**Finding the biaxial strain in the (100) plane that gives TaPO5 (C2/c) a desired mean nearest-neighbour distance**

We want to find the biaxial strain in the (100) plane at which TaPO5 (C2/c) has a mean nearest-neighbour distance of 1.6352 Å, to within 0.0007 Å, using PBEsol calculations in VASP 6.6.1. Calculations are available only at the following settings: -3.6, -2.4, -1.2 and 0 %.

We begin at 0 % and obtain 1.6486 Å. With the result too high, we can rely on a simple physical fact: stretching a crystal usually moves its atoms apart. The setting that this suggests next is -2.4 %, and it gives 1.6395 Å. Following a straight line through the previous two results leads to about -3.5 %, so the next run is at -3.6 %. It gives 1.6355 Å. This is within the tolerance, so the search ends here after three runs.